For Ga5Co2Ru3 (R-3m), the biaxial strain in the (0001) plane is sought at which the density equals 9.61 g/cm³ within a tolerance of 0.02 g/cm³. The calculations use SevenNet-0 in SevenNet 0.13.0. At settings other than -1.5, 0, +1.5 and +3 %, no runs could be done.

The calculation at +1.5 % serves as a starting point and gives 9.47 g/cm³. It is known that stretching a crystal usually lowers its density. With the current value too low, the search therefore moves to -1.5 %, where the result is 9.75 g/cm³. A straight line through the last two runs reaches the target at about 0.0 %. The nearest available setting is 0 %, which gives 9.62 g/cm³. The deviation from the target is now within the tolerance, and the search is concluded.